# Search among crystals of three elements for a target minimum direct gap

This search covers 13 crystals of three elements. It looks for a minimum direct gap of 1.555 eV, within 0.090 eV. Each run is an optB86b-vdW calculation in VASP 6.6.1 for a single candidate. The crystal structures had been relaxed with rev-vdW-DF2 before these calculations. Known mean atomic masses of the candidates:

```
candidate          mean atomic mass (u)
BSbN2 (P-3m1)                      40.1
Mo2Te3Se (Imm2)                   108.9
Ge2SeS (Pmc2_1)                    64.1
MgSnS2 (P4mm)                      51.8
WMoS4 (P-6m2)                      68.0
AlBN2 (Pmm2)                       16.5
GeSnSe2 (Cmc2_1)                   87.3
Mo2SeS3 (P3m1)                     61.2
InB7N8 (Cmm2)                      18.9
WMoTe4 (P-6m2)                    131.7
MoTeSe (C2/m)                     100.8
B6AsN5 (R32)                       17.5
Ge2As2Te5 (P-3m1)                 103.7
```

Earlier results for crystals of three elements show a trend. Those with a higher mean atomic mass mostly have a smaller minimum direct gap. This guides the choice of candidates.

First, Mo2Te3Se is tried. Its minimum direct gap is 0.865 eV. The result falls short. The search moves to a lower mean atomic mass. The candidate is WMoS4, at 68.0 u. The result is 1.506 eV. This crystal matches the target of 1.555 eV. The search is complete after two runs.